At which strain along [100] under uniaxial stress does LiCoF4 (P2_1/c) have a transverse strain of 0.37 %, within 0.03 %? The calculations below, done with MACE-MPA-0 in MACE, answer this. The available settings for runs are -2, -1, +1 and +2 %, and no others.

I started at +2 %, which gives -0.31 %. The value so far is too low. Since a crystal that is stretched in one direction usually shrinks across it, the next run was -1 %, which gave 0.19 %.

A linear estimate through the last two runs gives about -2.1 %. -2 % is the nearest setting there, with 0.38 %. This meets the target of 0.37 % within the tolerance, and the search stops after three runs.